## Finding the pressure that gives BaS (rock salt) a set minimum direct gap

At which pressure does BaS (rock salt) reach a minimum direct gap of 3.721 eV, within 0.020 eV? PBE0 calculations in PySCF answer this. All structures had been relaxed with PBEsol first. Runs can be made at 0, 2, 4 and 6 GPa only.

The run at 0 GPa comes out at 4.064 eV. Since the first run, at an end setting, already gave a value that is too high, only one side is left. Next: 4 GPa, giving 3.827 eV. The last two runs, joined by a straight line, point to about 5.8 GPa. At 6 GPa, the closest available, the result is 3.714 eV. The target of 3.721 eV is met within the tolerance, and the search stops here.